**Searching among crystals of space group P3m1 for a given volume per atom**

Among 10 crystals of space group P3m1, the search is for a crystal with a volume per atom of 21.75 Å³, within 0.70 Å³, and the candidates are taken one by one and calculated with PET-OMat-S using UPET 0.3.1. The mean atomic mass of each candidate is already known and is listed in the table below.

| candidate | mean atomic mass (u) |
|---|---|
| TiVC | 36.94 |
| AlBAsN | 31.68 |
| Ga3As2P | 65.00 |
| Si2Ge | 42.93 |
| YCuTe2 | 101.91 |
| NbBC2 | 31.93 |
| TaNbW | 152.57 |
| Zr3Ta3C4 | 86.46 |
| GePbC2 | 75.96 |
| Al4Sb3As | 68.52 |

Earlier results for crystals of space group P3m1 show that those with a higher mean atomic mass mostly have a larger volume per atom, and this trend guides the choice of candidates. The search opens with Al4Sb3As, for which the volume per atom comes to 28.51 Å³. The result lies above the target, so the next candidate should have a lower mean atomic mass. This is AlBAsN, whose mean atomic mass is 31.68 u, and it yields 12.68 Å³. From a straight line through the last two results, the target should correspond to a mean atomic mass of roughly 52.79 u, and the nearest remaining candidate, Si2Ge with 42.93 u, gives 21.40 Å³. This crystal thus meets the target of 21.75 Å³, which concludes the search.